For GeTe (R3m), the pressure is adjusted until the mean nearest-neighbour distance comes to 2.8354 Å, within 0.0006 Å. The mean nearest-neighbour distance is calculated with PBE in GPAW 26.7.0. Runs are available only at 0, 0.5, 1 and 2 GPa.

The first run, at 0 GPa, gives 2.8473 Å. The last result was too high. The next setting was chosen on the side indicated by a known effect. That effect is that pressure usually brings the atoms closer together. With 1 GPa, the value is 2.8413 Å. From a straight line through the last two runs, the target lies at about 1.98 GPa. At 2 GPa, the nearest setting, the result is 2.8355 Å. This value lies close enough to the target of 2.8354 Å. The search is complete.